**Selecting by band gap among crystals that contain strontium**

I sought, among 12 crystals that contain strontium, a crystal with a band gap of 4.17 eV within 0.20 eV. The band gap was computed with r2SCAN+rVV10 in VASP 6.6.1, one candidate at a time. From earlier calculations, the formation energy of each candidate is already known. I list these values in the following table.

```
candidate  structure  formation energy (eV/atom)
SrPb3O4         I4mm                     -1.6674
SrMgO2        P4/mmm                     -2.6655
SrSnS3        P6_3mc                     -1.1670
BaSrPb2O6       P4mm                     -1.9575
BaSrTi2O6       P4mm                     -3.5514
SrCaZr2O6     P4/mmm                     -3.5769
Sr2TaBiO6       Pmm2                     -2.6860
BaSrHf2O6       Cmmm                     -3.7995
SrHfO3        P4/mbm                     -3.7978
SrO        rock salt                     -3.0741
SrSnSe3       P6_3mc                     -0.9670
SrSnBr2O2       P4mm                     -1.9168
```

Among crystals that contain strontium, a higher formation energy has mostly gone together with a smaller band gap in earlier results, and I let this guide my choice. The search starts with SrO. Its band gap is 3.70 eV. As the value is too low, I went on to BaSrTi2O6, whose formation energy of -3.5514 eV/atom is lower. The calculation gives 2.25 eV. With BaSrTi2O6 the value went the wrong way, against the expected tendency. Clearly the formation energy does not settle the matter alone, and the search goes on. Since the value falls short of the target, the next candidate should have a lower formation energy. I chose BaSrHf2O6 (-3.7995 eV/atom) and obtained 4.20 eV. With this, I have found the crystal sought. The search took three runs.